Using VASP 6.6.1 with PBEsol, runs for Si11Sn (C222) at different values of biaxial strain in the (001) plane are made until the mean nearest-neighbour distance comes within 0.001 Å of 2.477 Å. Of all possible settings, only -1.5, -0.75, 0, +0.75 and +1.5 % can be used in a run.

The search starts at 0 %, which gives 2.491 Å.

Current result is too high, and stretching a crystal usually moves its atoms apart. That points to -1.5 %, which comes out at 2.477 Å. This meets the tolerance. Search finished.